**Identifying a crystal of specified shear modulus among crystals of three elements**

This search examines 11 crystals of three elements for a shear modulus of 20 GPa, with a tolerance of 1 GPa. Each candidate is calculated individually with vdW-DF-cx, using SIESTA 5.4.2.

The volume per atom of each candidate is known from earlier calculations and is listed below.

```
candidate                  volume per atom (Å³)
Ta2VP3 (P-6)                              16.86
CuScO2 (R-3m)                             12.71
LiIn2Rh (Heusler)                         17.08
KHgCl3 (cubic perovskite)                 28.17
GaInS2 (P6_3mc)                           23.90
Zn4Te3Se (P-43m)                          27.70
Zn2IN (P3m1)                              19.77
ZnCdTe2 (P3m1)                            32.03
LiMgSb (half-Heusler)                     21.98
Li4HI3 (Pm-3m)                            24.53
HfTiO4 (I4_1md)                           11.49
```

For crystals of three elements, earlier results indicate that the shear modulus is mostly lower where the volume per atom is larger. This trend is used to choose the next candidate.

The first candidate is Li4HI3, with a calculated shear modulus of 16 GPa. This is too low, so a crystal with a smaller volume per atom is taken next. The choice is LiMgSb, with a volume per atom of 21.98 Å³, and it gives 17 GPa. A linear estimate from the last two results places the target near a volume per atom of 14.33 Å³. The nearest remaining candidate is CuScO2, with 12.71 Å³, which yields 46 GPa. According to a linear estimate based on the last two results, the target corresponds to a volume per atom of about 21.02 Å³. Zn2IN, at 19.77 Å³, is the closest candidate remaining and gives 20 GPa. It is thus the crystal that was sought, and the search ends here.